For GeO2 (rutile), the thickness of a film with (100) faces that gives a minimum direct gap of 4.0 eV within 0.1 eV is determined with HSE03, using VASP. Before these calculations, the structures were relaxed with PBEsol. No settings other than 4.4, 6.6, 8.9 and 11.1 Å can be used for runs.

The initial calculation is performed at 11.1 Å and yields 3.7 eV. 8.9 Å was chosen next and gave 3.8 eV. It was selected because the first run, made at an extreme setting, gave a value that was too low, which leaves only the settings on one side. The change was in the right direction but too small. A further step to 4.4 Å is made and gives 4.2 eV. The results at 4.4 Å and 8.9 Å bracket the target. A run at 6.6 Å is therefore made and yields 4.0 eV. The result is close enough to 4.0 eV, so the search is ended. In total, four runs were made.